# Search among crystals of three elements for a given maximum atomic spin moment

The question is which of 8 crystals of three elements has a maximum atomic spin moment of 3.09 μB, within 0.10 μB. The maximum atomic spin moment is calculated with N12 in VASP, one candidate after the other. Structure relaxation was done with PBEsol prior to the calculations listed here.

Earlier calculations give the density of states near the Fermi level of every candidate. The values are listed below.

| candidate | structure | DOS within 0.2 eV of the Fermi level (states/eV per atom) |
|---|---|---|
| Ni3Ag4Mo | R3m | 0.93 |
| CoNi3Ag4 | R3m | 1.02 |
| Mn2PdPt | Pmmm | 0.61 |
| Co2PdPt | Pmmm | 1.18 |
| Ni3Ag4Rh | R3m | 1.11 |
| MnGaNi2 | I4/mmm | 0.57 |
| Fe2PdPt | Pmmm | 0.64 |
| Ni3Ag4Ir | R3m | 1.04 |

Among crystals of three elements, a higher density of states near the Fermi level mostly goes with a smaller maximum atomic spin moment. Earlier results show this, and the search uses it.

1. First candidate: Ni3Ag4Ir. Result: 0.48 μB.
2. The result is below the target. Next is MnGaNi2, whose density of states near the Fermi level is lower, at 0.57 states/eV per atom. It gives 3.13 μB.

This is the crystal the search looked for.